Among 8 crystals of two elements, we look for a band gap of 2.146 eV, allowing a tolerance of 0.090 eV. The band gap is computed with PBE+D4 in CP2K, one candidate at a time. The calculations start from structures that had been relaxed with PBE+D3(BJ). Each candidate's mean atomic mass is available beforehand and is shown below.

| candidate | structure | mean atomic mass (u) |
|---|---|---|
| P2O3 | Pccn | 22 |
| BiSe | NiAs type | 144 |
| AuHg3 | P6_3/mmc | 200 |
| GaSe | R3m | 74 |
| GaS | P6_3mc | 51 |
| Ag3Au | P6_3/mmc | 130 |
| As8Te9 | R-3m | 103 |
| AlCl3 | C2/m | 33 |

Earlier results for crystals of two elements show a tendency for the band gap to be smaller when the mean atomic mass is higher. This is used to guide the selection.

1. The search begins with GaSe. Its band gap is 0.735 eV.
2. The value falls short of the target, so we turn to a lower mean atomic mass and calculate AlCl3 (33 u), which yields 5.033 eV.
3. A linear estimate from the last two results places the target near a mean atomic mass of 61 u. The closest remaining candidate is GaS (51 u), which yields 1.487 eV.

The search ends here without a match for the target of 2.146 eV. The results obtained so far, read alongside the guiding rule, indicate that the wanted crystal should have a mean atomic mass between 33 u and 51 u. No candidate that remains untried has a mean atomic mass in this interval. Of the crystals computed, GaS came closest, with a value of 1.487 eV.